Which pressure gives CrTeO6 (P4mm) a band gap of 0.195 eV? We accept any result within 0.001 eV. To find out, we run SCAN calculations in VASP. The crystal structures were relaxed before these calculations. This was done with another method, PBEsol. Only the following settings can be chosen for a run: 0, 5, 10 and 20 GPa.

At 0 GPa, the first calculation yields 0.000 eV. A result that is too low at the outermost setting leaves only one direction open. The subsequent run therefore used 5 GPa, for which the value was 0.195 eV. The result is close enough to the target of 0.195 eV. We can stop the search now.